# Locating a crystal with a given longitudinal speed of sound among crystals of space group R3

Which of 15 crystals of space group R3 has a longitudinal speed of sound of 6.523 km/s, within 0.100 km/s? This is found by calculations with MACE-MPA-0 in MACE 0.3.16, one candidate at a time.

Earlier calculations give the following values of mean nearest-neighbour distance for the candidates.

| candidate | mean nearest-neighbour distance (Å) |
|---|---|
| ScAl2Ga5O12 | 1.9308 |
| Na3NbH6O7 | 1.4824 |
| Mg2TiGeO6 | 1.9177 |
| Na2NbBiO6 | 2.1019 |
| Al3BiO6 | 1.9396 |
| Sc2Ga3In3O12 | 2.0246 |
| NaRu2BiO6 | 2.0764 |
| AlGa2InO6 | 1.9481 |
| ScAl2InSe6 | 2.5952 |
| Rh3IrSb4Se4 | 2.5841 |
| ZnPbBi2O6 | 2.1570 |
| La5AlO9 | 2.1727 |
| InCo4Ge3 | 2.4092 |
| LuYSc2O6 | 2.1422 |
| NiSiBi2O6 | 1.9604 |

It has been found for crystals of space group R3 that, where the mean nearest-neighbour distance is larger, the longitudinal speed of sound is mostly lower. This guides the search. First, NaRu2BiO6 is calculated. The result is 4.947 km/s. Too low a value is found. Next comes Mg2TiGeO6, whose mean nearest-neighbour distance is smaller, at 1.9177 Å. The result is 7.932 km/s. A straight line through the last two results puts the target at a mean nearest-neighbour distance of about 1.9926 Å. Of the crystals left, Sc2Ga3In3O12 comes nearest, with 2.0246 Å. It gives 6.470 km/s. The crystal sought has therefore been found.